The question was which of 11 crystals of three elements has a minimum direct gap of 0.626 eV, within 0.080 eV. I calculated the minimum direct gap one candidate at a time with PBEsol in GPAW. These calculations start from structures that had already been relaxed with r2SCAN+rVV10.

The table gives the mean atomic mass, known beforehand, for each candidate.

| candidate | mean atomic mass (u) |
|---|---|
| W3Te4Se2 (P3m1) | 135.54 |
| Pb2TeSe (Pmn2_1) | 155.24 |
| Ge2Bi2Te5 (P-3m1) | 133.47 |
| AlB2N3 (C2/m) | 15.10 |
| Ge2TeSe (Pmn2_1) | 87.96 |
| AlGa2N3 (Fmm2) | 34.74 |
| GaBN2 (P-6m2) | 27.14 |
| Ge2TeSe (P2_1/m) | 87.96 |
| SnPS3 (R-3) | 49.17 |
| Ge3PbSe4 (Pm) | 92.62 |
| HfPdS4 (P2/m) | 68.86 |

Earlier results for crystals of three elements show that those with a higher mean atomic mass mostly have a smaller minimum direct gap, so I used that to guide the choice. The first candidate was AlB2N3, and its minimum direct gap came out as 2.885 eV. With the result too high, W3Te4Se2 came next because of its higher mean atomic mass (135.54 u). It gave 0.426 eV. Drawing a straight line through the last two points suggests a mean atomic mass of roughly 125.74 u. The closest remaining candidate is Ge2Bi2Te5, at 133.47 u, which gave 0.616 eV. Since this is within the tolerance, this crystal is the answer, found after three runs.